### Finding a target refractive index among crystals that contain yttrium

Using r2SCAN+D3(BJ) in the unnamed plane-wave code, the refractive index was calculated for one candidate at a time, to find which of 9 crystals that contain yttrium reaches 2.208, within 0.020. The geometries used here come from an earlier relaxation with r2SCAN, not with the method that produced the tabulated values. The minimum direct gap of each candidate is known from earlier calculations and listed below.

| candidate | minimum direct gap (eV) |
|---|---|
| LuYAl2O6 (Imm2) | 5.13 |
| YScO3 (Cm) | 4.39 |
| Y2ScAg3O6 (C2/m) | 2.79 |
| LaYAl2O6 (Imm2) | 4.67 |
| Y2ScAu3O6 (C2/m) | 2.76 |
| Na3Y2ScO6 (C2/m) | 5.03 |
| Y2CdS4 (spinel) | 1.58 |
| YAl2InO6 (Cm) | 3.45 |
| Y2ScCu3O6 (C2/m) | 2.77 |

Among crystals that contain yttrium, a larger minimum direct gap has mostly gone with a lower refractive index in earlier results, and the search uses this.

The search begins with YAl2InO6, which gives 1.923.

That is too low, so a crystal with a smaller minimum direct gap comes next: Y2CdS4, with a minimum direct gap of 1.58 eV. It gives 2.349.

The result lies above the target. We therefore moved to a larger minimum direct gap and tried Y2ScAu3O6 (2.76 eV), which gives 2.358.

Here Y2ScAu3O6 moved the result away from the target, against expectation from the rule of thumb. The minimum direct gap alone does not settle it, and we go on. Since the value is too high, the next candidate should have a larger minimum direct gap. That is Y2ScAg3O6, at 2.79 eV, and it yields 2.204.

The search is finished: this is the crystal that was sought, found after four runs.